Adjusting the biaxial strain in the (0001) plane to set the band gap of Na2BiSbO6 (R3)

To find the biaxial strain in the (0001) plane for which the band gap of Na2BiSbO6 (R3) equals 2.081 eV within 0.020 eV, we run a series of r2SCAN calculations in GPAW 26.7.0. Runs are only possible at the following settings: -1, -0.5, 0, +0.5 and +1 %.

A first calculation at +0.5 % yields 2.169 eV. Since the result is too high and the direction is not yet known, a second run at −0.5 % is needed. It yields 2.334 eV. A linear estimate through the two most recent results points to about +1.03 %. At +1 %, the nearest setting available, we get 2.083 eV. That is within the tolerance, so the search stops here.